Which strain along [111] under uniaxial stress brings the Fermi velocity of LaInCu2 (Heusler) to 5.053 ×10⁵ m/s, give or take 0.020 ×10⁵ m/s? The answer comes from PBEsol calculations in the unnamed plane-wave code. At present, the runs are limited to -4.5, -3, -1.5 and 0 %.

A first calculation at 0 % yields 5.408 ×10⁵ m/s. Starting from an end of the range produced a value that was too high, so all remaining candidates lie on one side. Next in line is -3 %, with a result of 5.152 ×10⁵ m/s. The last two runs, joined by a straight line, point to about -4.2 %. The nearest setting available is -4.5 %, and it gives 5.065 ×10⁵ m/s. With the target of 5.053 ×10⁵ m/s met within the tolerance, the search ends.